**Search for the strain along [010] under uniaxial stress that gives Cd4Se3S (Cm) a target density**

At which strain along [010] under uniaxial stress does the density of Cd4Se3S (Cm) come to 5.454 g/cm³, within 0.004 g/cm³? Calculations with Stillinger-Weber, run in LAMMPS, are used to answer this. Only the settings 0, +1, +2 and +3 % can be used for runs.

First, 0 % is tried, giving 5.535 g/cm³. The value so far is too high. Since stretching a crystal usually lowers its density, +1 % was run next. It gave 5.507 g/cm³. A linear estimate from the last two runs puts the target near +2.9 %. The closest setting available is +3 %, which gives 5.452 g/cm³. With this, the target of 5.454 g/cm³ is matched within the tolerance. The search ends here.